### Finding a crystal with a target effective hole mass among crystals of space group Fm-3m

The task is to find, among 16 crystals of space group Fm-3m, a crystal with an effective hole mass of 5.37 mₑ within 0.07 mₑ. We calculate one candidate after another with PBEsol, using VASP.

Earlier calculations give the band gap of each candidate, as listed below.

| candidate | band gap (eV) |
|---|---|
| KNa2TlF6 | 3.421 |
| Cs2NaBiF6 | 4.952 |
| Cs2RbAsBr6 | 2.850 |
| Rb2NaSbCl6 | 2.970 |
| Ba2TaAsO6 | 2.192 |
| ZnAg6Cl8 | 0.981 |
| Cs2AgPCl6 | 0.690 |
| Sr2HfSnO6 | 3.993 |
| Cs3Sb | 0.835 |
| LaYAl2O6 | 3.048 |
| RbK2BiCl6 | 3.783 |
| Cs2CdPbF6 | 3.557 |
| Ba2TaAlO6 | 3.568 |
| Sr2HfTiO6 | 2.490 |
| Na2ScInF6 | 2.408 |
| Rb2KBiF6 | 4.693 |

Among crystals of space group Fm-3m, a larger band gap mostly goes with a larger effective hole mass, according to earlier results. This guides which candidate I pick next.

We start with LaYAl2O6, whose effective hole mass comes out at 0.78 mₑ.

This is below the target, so we pick a crystal with a larger band gap next: Cs2NaBiF6, with a band gap of 4.952 eV. It gives 5.35 mₑ.

The result falls within the tolerance, so this is the crystal the search is after.